Target minimum direct gap in crystals of three elements

The task is to find, among 11 crystals of three elements, one with a minimum direct gap of 5.62 eV, within 0.10 eV. Candidates are calculated one by one with HSE06 in VASP. Before these calculations, the structures had been relaxed with r2SCAN. The table lists the mean atomic mass of each candidate, which is already known:

```
candidate	structure	mean atomic mass (u)
HfRhSb	half-Heusler	134.4
SrPH	R3m	39.9
SrCu2O2	I4_1/amd	49.3
ZnSiAs2	I-42d	60.8
YAlO3	R3m	32.8
GaSiP	R3m	42.9
Sc5GaN6	P-6m2	31.5
Li2GeO3	Cmc2_1	22.4
Al2Se2S	Cm	48.8
SnSiO4	P312	35.1
Mg2Zn3O5	Imm2	32.5
```

We rely on a trend seen in crystals of three elements. There, the minimum direct gap is mostly smaller when the mean atomic mass is higher. The trend applies only to crystals of three elements. The first candidate is HfRhSb. Its minimum direct gap comes out at 2.21 eV. This is too low. The next candidate should have a lower mean atomic mass. SrCu2O2, at 49.3 u, gives 3.21 eV. The value falls short. A lower mean atomic mass should help, so Li2GeO3 (22.4 u) is next. It gives 5.68 eV. This crystal is the one we were looking for. The search ends after three runs.